### Which pressure sets the volume per atom of LiBi (P4/mmm) to a given value

The aim is the pressure at which LiBi (P4/mmm) has a volume per atom of 21.132 Å³ (tolerance 0.100 Å³). Runs were done with PBEsol in GPAW 26.7.0. The setting can only take the values 0, 1, 2 and 4 GPa.

The initial calculation at 0 GPa gives 23.094 Å³. The value so far is too high. Since pressure lowers the volume per atom, the next setting to try is 2 GPa, which gives 22.011 Å³. The last two runs, joined by a straight line, reach the target at roughly 3.6 GPa. At 4 GPa, the nearest possible setting, the result is 21.149 Å³. The target was 21.132 Å³, and this result is within the tolerance, which ends the search.